**Tuning the minimum direct gap of LaMg2Te3F (P-6m2) by adjusting the biaxial strain in the (0001) plane**

The question is simple: for which biaxial strain in the (0001) plane does the minimum direct gap of LaMg2Te3F (P-6m2) come to 1.787 eV, within a margin of 0.005 eV? Calculations with r2SCAN in GPAW 26.7.0 supply the answer. Each structure had first been relaxed with PBEsol, a separate method from that used for the calculations themselves. Any answer has to come from a short list, since runs are available at 0, +0.8, +1.6 and +2.4 % and nowhere in between.

The first run, at 0 %, gives 1.858 eV.

The search began at an extreme setting, and the result came out too high. That leaves settings on one side only. Trying +0.8 % next gives 1.825 eV.

A straight line through the last two runs reaches the target at about +1.72 %. The nearest available setting is +1.6 %, which gives 1.789 eV.

Close enough to the target of 1.787 eV, that result ends the search.